### Finding the biaxial strain in the (010) plane at which Zn2CdHg2S5 (Imm2) reaches a target in-plane stress

The in-plane stress of Zn2CdHg2S5 (Imm2) is to reach 0.7 GPa, within 0.1 GPa, by a suitable choice of biaxial strain in the (010) plane. Calculations with r2SCAN in VASP 6.6.1 find it. Runs are possible only at -1.5, -0.75, +0.75 and +1.5 %.

We begin at -1.5 % and obtain -1.5 GPa. Because more stretching needs more tensile stress, a result that is too low calls for -0.75 % next. It gives -0.7 GPa.

A linear estimate gives about +0.56 %. The nearest setting that can be run is +0.75 %. It gives 0.7 GPa. This matches 0.7 GPa within the tolerance, which ends the search.